For GaCo (CsCl type), the pressure is sought at which the mean nearest-neighbour distance equals 2.4180 Å, with a tolerance of 0.0030 Å. The values are obtained from calculations with r2SCAN in the unnamed code. For this purpose, computations are limited to the values 0, 5, 10, 15 and 20 GPa.

The starting point is 0 GPa, which gives 2.4631 Å. It is known that pressure usually brings the atoms closer together. As the value at this stage is too high, the search proceeds to 10 GPa, which gives 2.4267 Å. The last step went in the right direction but not far enough. The next run is therefore made at 15 GPa, further along, and gives 2.4110 Å. The target of 2.4180 Å is bracketed by the results for 10 GPa and 15 GPa, which are neighbours among the available settings, and neither is within the tolerance. The setting 15 GPa comes nearest, with 2.4110 Å, and a straight-line interpolation suggests that the target corresponds to about 12.8 GPa.

For reference, the runs are tabulated below in the order of their execution.

```
pressure (GPa)	mean nearest-neighbour distance (Å)
0	2.4631
10	2.4267
15	2.4110
```